## Crystals of space group R32 selected by Debye temperature

This section identifies which of 11 crystals of space group R32 has a Debye temperature of 330.88 K, within 10.00 K. The Debye temperature is calculated for one candidate at a time with MACE-MPA-0 in MACE 0.3.16.

Values of mean nearest-neighbour distance for the candidates, obtained in earlier calculations, are collected in the table below.

| candidate | mean nearest-neighbour distance (Å) |
|---|---|
| CrCoO3 | 1.97 |
| Ba3Al3Si2Ge | 2.84 |
| Ni5Sn | 2.54 |
| Ta2CuAgO6 | 2.05 |
| SrSc2B2O7 | 1.61 |
| LiCuBi2O6 | 1.95 |
| Ag5Sn | 2.98 |
| AlIn2BO6 | 1.67 |
| CrBiO3 | 2.12 |
| PtMo2 | 2.76 |
| ScAl2InO6 | 1.98 |

Among crystals of space group R32, a larger mean nearest-neighbour distance has in earlier results mostly gone together with a lower Debye temperature, and the selection follows this relation.

1. The initial calculation, for CrCoO3, yields 608.41 K.
2. A result above the target calls for a crystal with a larger mean nearest-neighbour distance. The next candidate, Ba3Al3Si2Ge (2.84 Å), gives 298.17 K.
3. A straight line through the last two results places the target at a mean nearest-neighbour distance of about 2.75 Å. Of the remaining candidates, PtMo2 comes closest (2.76 Å) and gives 332.31 K.

This crystal is therefore the one sought, and the search ends.